To find which of 13 crystals that contain aluminium reaches a band gap of 0.445 eV to within 0.050 eV, candidates were calculated in turn using PBE+D4 as implemented in CP2K.

The candidates and their formation energy, as known from earlier calculations, are set out below.

```
candidate             formation energy (eV/atom)
AlGa2As2N (I-4m2)                         −0.210
Al2CuAg (Pmm2)                            −0.049
Al6Sb2As3P (Cm)                           −0.327
AlGa3As2P2 (Cm)                           −0.411
CaAlAgAs2 (Pmmm)                          −0.047
Al2In2BiSbAs2 (Pmm2)                      −0.101
Al4As2PN (I-4)                            −0.639
Al4GaSb5 (Imm2)                           −0.103
AlIn2Sb2As (P3m1)                         −0.114
Al3SbAs2 (Cm)                             −0.274
AlInSbAs (Pmm2)                           −0.156
AlIn2AsN2 (P3m1)                          −0.135
CaAlCuAs2 (Pmmm)                          −0.062
```

Among crystals that contain aluminium, a higher formation energy has in earlier results mostly gone with a smaller band gap, which served as a guide in choosing the next candidate.

A calculation for AlIn2AsN2, the first candidate, yields 0.000 eV.

The value being too low, the search turns to Al3SbAs2, which has a lower formation energy (−0.274 eV/atom). Its calculated value is 0.775 eV.

A linear estimate from the two latest results places the target near a formation energy of −0.215 eV/atom. The nearest remaining crystal is AlGa2As2N (−0.210 eV/atom), which yields 0.000 eV.

The search ended without a match. Taken together, the results and the rule that guided the search place the sought crystal at a formation energy between −0.274 eV/atom and −0.210 eV/atom, yet none of the remaining candidates falls within that interval. The closest value obtained was that of Al3SbAs2, at 0.775 eV.